For SnPbSeS (Amm2), the pressure is sought at which the mean nearest-neighbour distance equals 2.6896 Å within a tolerance of 0.0004 Å. The mean nearest-neighbour distance is calculated with r2SCAN using VASP 6.6.1. Calculations are available only at 0, 2, 4 and 6 GPa.

A first calculation at 0 GPa yields 2.6929 Å. Pressure usually brings the atoms closer together, as is known. As the value so far is too high, the search continues with 2 GPa, which produces 2.6928 Å. The direction of the last step was correct, but its size was not sufficient. A run further on, at 4 GPa, yields 2.6894 Å. This is within the tolerance of the target, and the search ends here.